The task is to find the pressure that gives B5As3N2 (Imm2) a volume per atom of 9.78 Å³, to within 0.04 Å³. The volume per atom is calculated with PBE in VASP. Only the settings 0, 4, 8, 12 and 16 GPa can be computed.

The search starts at 0 GPa, where the value is 10.38 Å³. At this stage the value is too high. Because pressure lowers the volume per atom, the search moves to 8 GPa. The result is 9.96 Å³. A straight line through the last two runs reaches the target at about 11.4 GPa. The nearest available setting is 12 GPa, and it gives 9.78 Å³. The result falls within the tolerance around the target. The search is complete after three runs.